# Locating the strain along [100] under uniaxial stress at which Cu2SiS3 (Cmc2_1) attains a required band gap

At which strain along [100] under uniaxial stress does the band gap of Cu2SiS3 (Cmc2_1) come to 1.223 eV within 0.004 eV? This was determined from a series of LDA calculations performed with CP2K. Runs are available at -2, -1, 0, +1 and +2 % and at no other settings.

A calculation at +1 % gives a value of 1.210 eV. The value is too low. A further run at -1 % was needed to determine the direction of the trend, and gives 1.166 eV. From the last two runs, a linear estimate puts the target at approximately +1.6 %. At +2 %, the closest available setting, the value is 1.221 eV. With the target of 1.223 eV now matched within the tolerance, the search ends after three runs.